The aim here is to find the biaxial strain in the (0001) plane for which NbMo3C2N2 (P3m1) has a mean nearest-neighbour distance of 2.181 Å, to within 0.002 Å. Calculations were carried out with VASP at the r2SCAN level. Runs are available at 0, +1.2, +2.4 and +3.6 % and at no other settings.

The initial setting of 0 % results in 2.171 Å. Given that stretching a crystal usually moves its atoms apart, and that the value found so far is too low, the search continues at +1.2 %. The result there is 2.182 Å. This lies within the tolerance, and the search ends here. Interpolation between the calculated points suggests that exactly 2.181 Å corresponds to approximately +1.09 %.